The aim was to find, among 12 crystals that contain germanium, a crystal whose c-axis thermal expansion coefficient at 300 K equals 14.95 ×10⁻⁶/K to within 0.60 ×10⁻⁶/K. Each candidate was calculated in turn using PBEsol in VASP 6.6.1.

Earlier calculations provide the formation energy of each candidate. These are collected in the following table.

| candidate | formation energy (eV/atom) |
|---|---|
| SrGaGeH (P3m1) | -0.5334 |
| BaAlGeH (P3m1) | -0.5757 |
| GeTe (R3m) | -0.0964 |
| Mg2SiGeO6 (R3) | -2.5628 |
| Si2Ge (P3m1) | 0.0124 |
| CaMgGe2O6 (R-3) | -2.3209 |
| MoSiGe (I4mm) | -0.3954 |
| ZrHfGe2 (P4/mmm) | -0.7293 |
| BaGaGeH (P3m1) | -0.5645 |
| SiGe (P3m1) | 0.0177 |
| CaGe2 (R-3m) | -0.5202 |
| SiGe (wurtzite) | 0.0264 |

Among crystals that contain germanium, earlier results show that a higher formation energy generally goes with a smaller c-axis thermal expansion coefficient at 300 K. This trend guided the choice of candidates.

1. The initial candidate was BaAlGeH, whose c-axis thermal expansion coefficient at 300 K came out at 20.38 ×10⁻⁶/K.
2. To lower the value, a candidate with a higher formation energy was selected. SiGe (wurtzite), with 0.0264 eV/atom, gave 4.27 ×10⁻⁶/K.
3. Fitting a straight line to the last two results suggests a formation energy of roughly -0.3728 eV/atom. MoSiGe, at -0.3954 eV/atom, is the closest of the candidates left and gave 9.68 ×10⁻⁶/K.
4. Since the value was too low, BaGaGeH was calculated next, its formation energy of -0.5645 eV/atom being lower. The result was 18.74 ×10⁻⁶/K.
5. Joining the last two results by a straight line gives a formation energy of approximately -0.4938 eV/atom for the target. The candidate nearest to this, CaGe2 (-0.5202 eV/atom), returned 15.33 ×10⁻⁶/K.

This crystal thus satisfies the target of 14.95 ×10⁻⁶/K and concludes the search.